At which strain along [100] under uniaxial stress would the density of states near the Fermi level of TiTa (Cmmm) come to 1.730 states/eV per atom, within 0.007 states/eV per atom? We answered this with PBEsol runs in GPAW 26.7.0. Only the settings -1.5, 0, +1.5 and +3 % were accessible to the calculations.

Starting at 0 %, we obtained 1.743 states/eV per atom. The result exceeded the target. To find the direction, a second run followed at +3 %, which gave 1.791 states/eV per atom. From a straight line through the last two points, the target lay at about -0.8 %. The run at -1.5 %, the nearest setting, gave 1.709 states/eV per atom. The target of 1.730 states/eV per atom fell between the results of two adjacent settings, -1.5 % and 0 %. Neither was within the tolerance, so the search found no setting. The closest result, 1.743 states/eV per atom, came from 0 %. A linear estimate placed the target near -0.6 %.